Adjusting the share of Pt replaced by Pd to reach a required lattice parameter a of Cs2Pt3S4 (Fmmm)

For Cs2Pt3S4 (Fmmm), the share of Pt replaced by Pd is sought at which the lattice parameter a comes to 6.444 Å (within 0.010 Å). Calculations with PET-MAD-S 1.6 in UPET were used for this. Runs can only be performed at the following settings: 0, 33.3, 66.7 and 100 %.

The initial run was done at 66.7 % and yields 6.370 Å. The value is below the target. Since a single run does not show which way to go, a second one was made at 33.3 %, giving 6.421 Å. The last step went the right way but not far enough, so 0 % is tried next. It gives 6.481 Å. The closest result is 6.421 Å, obtained with 33.3 %, and it is still outside the tolerance. The target of 6.444 Å lies between the results for 0 % and 33.3 %, which are neighbouring settings, so no further setting can be tried. Linear interpolation gives about 21 % as the point where the target would be reached.